# Which biaxial strain in the (001) plane yields the wanted band gap for KMgF3 (cubic perovskite)

Runs with WC in FLEUR search for the biaxial strain in the (001) plane that brings the band gap of KMgF3 (cubic perovskite) to 6.86 eV, within 0.02 eV. All crystals were relaxed with PBEsol first. At 0, +1, +2 and +3 % a run is possible, and at no other setting.

Run one: 0 %, giving 7.19 eV. Already at an end of the range, the first run gave a value that is too high. That leaves settings on one side only. Next is +1 %, which gives 7.08 eV. A straight line through the last two runs reaches the target near +3.0 %. The nearest available setting is +3 %, which gives 6.87 eV. That is within the tolerance of the target, so the search ends.